Finding the biaxial strain in the (001) plane at which Si3GeO8 (Immm) reaches a target volume per atom

The aim was to find the biaxial strain in the (001) plane that brings the volume per atom of Si3GeO8 (Immm) to 8.78 Å³, within a tolerance of 0.02 Å³, on the basis of RPBE+D3 calculations carried out in VASP. Runs can be carried out only at 0, +0.75, +1.5 and +2.25 %, with no intermediate settings.

A first calculation at 0 % gives a value of 8.45 Å³.

With the current value too low, the choice of the next setting follows from the fact that stretching a crystal usually gives it more volume. Accordingly, +1.5 % is calculated next and yields 8.67 Å³.

A straight line through the last two runs reaches the target at about +2.25 %. The nearest available setting is +2.25 %, which gives 8.78 Å³.

Since this is within the tolerance, the search is complete after three runs.